# Ge (diamond): adjusting pressure to reach a chosen density

At which pressure does Ge (diamond) have a density of 5.33 g/cm³, within 0.01 g/cm³? We answer this question with PBEsol calculations in VASP. We can only run the calculations at 0, 0.5, 1 and 2 GPa.

We begin with a run at 0 GPa, which gives 5.29 g/cm³. The current value is too low, and pressure raises the density. The next setting is therefore 1 GPa. It returns 5.36 g/cm³. The last two runs suggest, by a straight line, that the target lies at about 0.57 GPa. We therefore run at 0.5 GPa, the closest available choice, and get 5.32 g/cm³. This meets the target of 5.33 g/cm³ within the tolerance, and the search finishes after three runs.

Here are all the runs described above, listed from first to last:

| pressure (GPa) | density (g/cm³) |
|---|---|
| 0 | 5.29 |
| 1 | 5.36 |
| 0.5 | 5.32 |